### Selection of a crystal with a given band gap from crystals of space group P-4m2

A band gap of 0.90 eV, to within 0.08 eV, is sought among 13 crystals of space group P-4m2. One candidate at a time is calculated with PBE+D3 in Quantum ESPRESSO. The calculations were performed on structures previously relaxed at the PBE level. The candidates are listed below together with their known mean atomic mass.

| candidate | mean atomic mass (u) |
|---|---|
| B2SbAs | 54.6 |
| Si2GeC | 35.2 |
| GaAlN2 | 31.2 |
| GePb2C | 124.8 |
| InAuP2 | 93.4 |
| GeSn2C | 80.5 |
| AlInP2 | 50.9 |
| MgZnO2 | 30.4 |
| Li2ZnCdP2 | 42.3 |
| GaInP2 | 61.6 |
| Zn2SeS | 60.4 |
| MgCdTe2 | 98.0 |
| InBP2 | 46.9 |

Earlier results for crystals of space group P-4m2 show that a higher mean atomic mass mostly goes with a smaller band gap. This is used to guide the choice of candidates. The first candidate is InBP2, and its band gap comes out as 0.15 eV. As the value lies below the target, MgZnO2 is selected, having a lower mean atomic mass of 30.4 u. It gives 1.92 eV. A straight line through the last two results puts the target at a mean atomic mass of about 39.9 u. Of the candidates left, Li2ZnCdP2 comes nearest, at 42.3 u. It gives 0.93 eV. The search is ended here, since this crystal is the one sought. It was found after three runs.